# Selecting from sheets that contain tellurium by interlayer binding energy

We search among 11 sheets that contain tellurium for one with an interlayer binding energy of 0.54 J/m² within 0.01 J/m², computing one candidate after the other with PBE+D3(BJ) in VASP. From earlier calculations we already know the layer spacing of every candidate. The table collects these values.

```
candidate                              form  layer spacing (Å)
TiTeSe                 parallel, Se over Se             6.2656
GaInTeSe            turned 180°, Se over In             8.4202
HfTe2               turned 180°, Te over Hf             6.7576
HfTeSe                 parallel, Te over Hf             6.5612
ScSbTeSe2              parallel, Te over Se            10.3959
WTeSe            parallel, Se over a hollow             6.6877
TiTe2      turned 180°, Te over a deeper Te             6.6434
ScBiTeSe2  turned 180°, Te over a deeper Se             9.8167
Al2TeSe                parallel, Se over Te             8.9935
BiSbTeSe2           turned 180°, Se over Sb             9.8211
WTeS                 turned 180°, S over Te             7.0651
```

To choose candidates, we use a trend from earlier results: among sheets that contain tellurium, a larger layer spacing mostly comes with a lower interlayer binding energy.

We start with Al2TeSe, which gives 0.18 J/m².

Too low, so we turn to a smaller layer spacing and pick HfTeSe (6.5612 Å). The result is 0.39 J/m².

The result falls short of the target. Next comes TiTeSe, whose layer spacing is smaller at 6.2656 Å, and it yields 0.55 J/m².

The result satisfies the target 0.54 J/m², so the search ends here. It takes three runs.